### Crystals of space group C2/m with a given formation energy

The search seeks, among 10 crystals of space group C2/m, one with a formation energy of −1.2839 eV/atom to within 0.0900 eV/atom, calculating each candidate in turn with PBEsol in Quantum ESPRESSO.

For each candidate, the volume per atom from earlier calculations is as follows.

| candidate | volume per atom (Å³) |
|---|---|
| Al2Ga2GeO8 | 10.3 |
| CrAuO2 | 11.6 |
| BaMg2SbAs | 29.0 |
| Ti2CuMo9 | 15.0 |
| Al4NiCu | 13.6 |
| Mg2CdC3N6 | 11.6 |
| Hf8C3N3 | 13.5 |
| ScTaO4 | 13.5 |
| In2Si2O7 | 12.0 |
| Cu2P2Se7 | 22.8 |

The choice is guided by earlier results for crystals of space group C2/m, in which the formation energy is mostly higher where the volume per atom is larger.

1. The first calculation, of Al2Ga2GeO8, yields −2.3506 eV/atom.
2. To raise the result, Ti2CuMo9, with a larger volume per atom of 15.0 Å³, is calculated next: −0.0024 eV/atom.
3. The last two results, joined by a straight line, point to a volume per atom near 12.4 Å³. Among those left, In2Si2O7 at 12.0 Å³ is closest, and it gives −2.3458 eV/atom.
4. Since the value is too low, Al4NiCu follows, with its larger volume per atom of 13.6 Å³. The result is −0.2056 eV/atom.
5. Too high, so the search turns to a smaller volume per atom, choosing Hf8C3N3 (13.5 Å³), which gives −1.2767 eV/atom.

The search ends here, as this crystal fulfils the requirement.